Among 10 crystals of three elements, one with an effective electron mass of 0.456 mₑ, within 0.020 mₑ, was sought. Candidates were calculated one after another with vdW-DF-cx in VASP. Structure relaxation had been done earlier with r2SCAN.

The table below records the band gap of each candidate, taken from earlier calculations.

<table>
<tr><th>candidate</th><th>structure</th><th>band gap (eV)</th></tr>
<tr><td>Zn4HgTe5</td><td>I-4</td><td>0.695</td></tr>
<tr><td>ZnBeS2</td><td>I-42d</td><td>3.107</td></tr>
<tr><td>WTeO6</td><td>P4mm</td><td>0.784</td></tr>
<tr><td>Mg3ZnF8</td><td>Immm</td><td>5.649</td></tr>
<tr><td>AlGa5As6</td><td>Cm</td><td>0.565</td></tr>
<tr><td>MgZnF4</td><td>I4_1md</td><td>4.770</td></tr>
<tr><td>Mg4HgTe5</td><td>I-4</td><td>1.652</td></tr>
<tr><td>Y2CdS4</td><td>spinel</td><td>1.057</td></tr>
<tr><td>MgZn3F8</td><td>Immm</td><td>4.148</td></tr>
<tr><td>Zn2TeSe</td><td>I-42d</td><td>1.094</td></tr>
</table>

For crystals of three elements, earlier results indicated that the effective electron mass was mostly larger when the band gap was larger. Candidates were picked on that basis.

1. The search began with MgZnF4, which gave 0.502 mₑ.
2. Since the value exceeded the target, MgZn3F8 was chosen for its smaller band gap of 4.148 eV. Its result was 0.470 mₑ.

With this result inside the tolerance, the crystal was identified and no further candidates were examined. The search used two runs.